Finding the thickness of a film with (100) faces that gives WO3 (P4/ncc) the minimum direct gap I want

The question is at which thickness of a film with (100) faces the minimum direct gap of WO3 (P4/ncc) reaches 1.68 eV, within 0.07 eV, and PBEsol calculations in VASP 6.6.1 are used to find it. Only 5.3, 7.9, 10.5 and 13.2 Å are available as settings for the runs.

The first run, at 13.2 Å, gives 1.09 eV.

The first run used the setting at the very end of the range, and its result was too low, so the search continued with the settings on the only side left, beginning with 10.5 Å. It gave 1.45 eV.

Since the value moved the right way but fell short, 7.9 Å comes next and gives 1.67 eV.

The result is within the tolerance, which ends the search after three runs.